### Looking through crystals of space group Imm2 that contain carbon for a target density

Using r2SCAN in GPAW, we search 9 crystals of space group Imm2 that contain carbon for one with a density of 4.297 g/cm³, allowing a deviation of 0.300 g/cm³. Candidates are calculated one at a time. We already have the mean atomic mass for all candidates, as listed below.

| candidate | mean atomic mass (u) |
|---|---|
| Si5GeC4 | 26 |
| Nb2CN | 53 |
| ZrSi2Ge2C | 51 |
| Ti2WMoCN | 67 |
| Hf2TaC | 137 |
| GePb5C4 | 116 |
| Hf2SiC | 99 |
| SiC | 20 |
| Ge3C2 | 48 |

Among crystals of space group Imm2 that contain carbon, earlier results suggest that the density is mostly higher when the mean atomic mass is higher. The search makes use of this trend.

1. First, we calculate Ti2WMoCN. The result is 8.843 g/cm³.
2. Too high. The next choice is SiC, with a lower mean atomic mass of 20 u, and it yields 2.938 g/cm³.
3. The linear estimate from the last two results is a mean atomic mass of about 31 u. The closest remaining candidate is Si5GeC4, with 26 u, and it yields 3.610 g/cm³.
4. That is too low. Moving to a higher mean atomic mass, we take ZrSi2Ge2C, whose mean atomic mass is 51 u. Its result is 4.347 g/cm³.

This result meets the tolerance, so this crystal is the one we wanted.